### Screening crystals that contain titanium by basal-plane thermal expansion coefficient at 300 K

Which of 14 crystals that contain titanium has a basal-plane thermal expansion coefficient at 300 K of 5.13 ×10⁻⁶/K, within 0.40 ×10⁻⁶/K? We calculate the basal-plane thermal expansion coefficient at 300 K for one candidate at a time, with PET-OMAD-S in UPET.

For each candidate, earlier calculations provide the formation energy. We list these values below.

```
candidate  structure  formation energy (eV/atom)
TiGa3         I4/mmm                     -0.4308
Ti2TaC2N       P-3m1                     -1.2474
Hf3TiN4       P4/mmm                     -1.9276
Ti3Ga       P6_3/mmc                     -0.3511
TiAl           P-3m1                     -0.1538
TiVC2         P4/mmm                     -0.7355
TiMo2         I4/mmm                     -0.1720
TiS          WC type                     -1.6588
TiTaC2          R-3m                     -0.8816
TiVC2          P-6m2                     -0.4862
TiTaCN        P4/mmm                     -1.2824
TiS        NiAs type                     -1.6044
TiTaC2        P4/mmm                     -0.8866
TiSiSe        P4/nmm                     -0.9691
```

Earlier results for crystals that contain titanium show that those with a higher formation energy mostly have a smaller basal-plane thermal expansion coefficient at 300 K. We use this to guide the choice.

The search begins with TiTaC2 (P4/mmm), at a basal-plane thermal expansion coefficient at 300 K of 7.22 ×10⁻⁶/K.

Above the target. Next comes TiVC2 (P4/mmm), with a higher formation energy of -0.7355 eV/atom. It gives 10.01 ×10⁻⁶/K.

The rule of thumb fails for TiVC2 (P4/mmm). Its value moves the wrong way. The formation energy explains only part of the trend. The search continues. We need a lower value, so we move to a higher formation energy. Ti3Ga has -0.3511 eV/atom and gives 2.60 ×10⁻⁶/K.

A straight line through the two latest results points to a formation energy near -0.4823 eV/atom. The remaining candidate closest to this is TiVC2 (P-6m2) (-0.4862 eV/atom). The calculation yields 5.06 ×10⁻⁶/K.

This crystal meets the target. No further calculation is needed.